Problem: at which share of In replaced by Pb does the lattice parameter a of InFe (P6/mmm) reach 5.50 Å, to within 0.01 Å? This is answered by calculations with r2SCAN in the unnamed plane-wave code. The runs are restricted to 0, 16.7, 50, 83.3 and 100 %, and no other settings are available.

At 83.3 % the result is 5.46 Å.

Too low, but the direction cannot be judged from one point. A second run at 50 % gives 5.38 Å.

Linearly, the target would lie at about 100 %. The closest setting available is 100 %. It gives 5.49 Å.

This is within the tolerance of the target, so the search ends here.